Using WC in GPAW with local orbitals, we seek the biaxial strain in the (0001) plane for which the band gap of AlInS3 (R3c) comes to 1.427 eV, allowing a tolerance of 0.020 eV. The calculations start from structures that had already been relaxed with PBEsol. Runs were possible at -1, 0, +1 and +2 % and at no other settings, which limits the question to these points.

We begin at 0 %, which yields 1.518 eV.

The result lies above the target, and with only one run the direction is unknown, so a second run follows at +1 %, giving 1.416 eV.

That is close enough to the target of 1.427 eV, and the search is complete after two runs.